Which of 12 crystals that contain rubidium has a mean nearest-neighbour distance of 3.049 Å, within 0.060 Å? This is found by calculations with MACE-MPA-0 in MACE 0.3.16, one candidate at a time.

The mean atomic mass of each candidate is available beforehand. It is shown here.

```
candidate          structure  mean atomic mass (u)
Rb2CO3              P6_3/mcm                  38.5
RbLaS2                  R-3m                  72.1
Rb2MoO4                 C2/m                  47.3
Rb2Li2Br2O            I4/mmm                  51.5
RbIO4                  F-43m                  46.1
RbF                 P6_3/mmc                  52.2
RbPt2S3                 R-3m                  95.3
RbKBrNO8               I-4m2                  28.9
Rb2KAlF6               Fm-3m                  35.1
CsRbCl2O6                R3m                  38.5
RbPbBr3     cubic perovskite                 106.5
RbInSe                  Cmcm                  93.1
```

For crystals that contain rubidium, earlier results indicate that mean atomic mass and mean nearest-neighbour distance mostly rise together. The candidates are chosen with this in mind.

First, Rb2MoO4 is calculated. The result is 2.111 Å. The result is too low. A higher mean atomic mass is therefore sought. RbInSe is chosen (93.1 u), and it gives 3.314 Å. The value is too high. The next candidate, RbLaS2, has a lower mean atomic mass (72.1 u). For it, 3.049 Å is obtained. The crystal sought has therefore been found.